## Finding a match for a given band gap in crystals of space group I-42d

Task: find which of 13 crystals of space group I-42d has a band gap of 3.84 eV, within 0.10 eV. The band gap is calculated for one candidate at a time, with HSE06 in VASP. All geometries come from a prior relaxation with PBE.

Known mean atomic mass for all candidates:

\begin{tabular}{lr}
\hline
candidate & mean atomic mass (u) \\
\hline
La2CdSe4 & 100.9 \\
MgGeAs2 & 61.7 \\
AgInTe2 & 119.5 \\
AlAgSe2 & 73.2 \\
CdBi2S4 & 94.1 \\
GaAgSe2 & 83.9 \\
Ge2SiN4 & 32.8 \\
LiGaTe2 & 83.0 \\
GaCuTe2 & 97.1 \\
LiInTe2 & 94.2 \\
ZnGeP2 & 50.0 \\
TlCuSe2 & 106.5 \\
SiSe2 & 62.0 \\
\hline
\end{tabular}

Guide for the choice: among crystals of space group I-42d, a higher mean atomic mass has mostly come with a smaller band gap in earlier results.

1. First candidate: La2CdSe4. Its band gap is 1.93 eV.
2. The value falls short. A crystal with a lower mean atomic mass should help. ZnGeP2, at 50.0 u, gives 1.97 eV.
3. Below target. Next candidate: Ge2SiN4, whose mean atomic mass is lower at 32.8 u. Result: 3.87 eV.

The target was 3.84 eV. This crystal meets it, so the search stops.